Among 12 crystals of three elements, the aim is one with a band gap of 3.75 eV, within 0.20 eV. Candidates are calculated one after another with PBEsol0 in VASP 6.6.1. The geometries come from a prior relaxation with PBEsol. The mean atomic mass of each candidate is already known and is listed below.

| candidate | mean atomic mass (u) |
|---|---|
| BaPbO3 (Imma) | 79 |
| Si2GeN4 (P2_1/m) | 26 |
| Mg3Te2Se (Immm) | 68 |
| Ge2SnO6 (C2) | 40 |
| LuClO (P4/nmm) | 75 |
| HfTiO4 (P321) | 48 |
| Li2CuCl3 (P-3m1) | 31 |
| PbTiO3 (P4mm) | 61 |
| Ga3SbP2 (I-4m2) | 65 |
| Al2SbP (P-4m2) | 52 |
| AlCuCl4 (P-42c) | 39 |
| Ga4InSb5 (I-4) | 100 |

Earlier results for crystals of three elements show that those with a higher mean atomic mass mostly have a smaller band gap. I used this to choose the candidates.

1. The search begins with HfTiO4, whose band gap is 5.86 eV.
2. The result is above the target, so I took Ga3SbP2, with a higher mean atomic mass of 65 u. It gives 1.84 eV.
3. A straight line through the last two results puts the target at a mean atomic mass of about 57 u. Of those left, PbTiO3 comes nearest (61 u), and it gives 3.63 eV.

This is the crystal in question. The search is finished after three runs.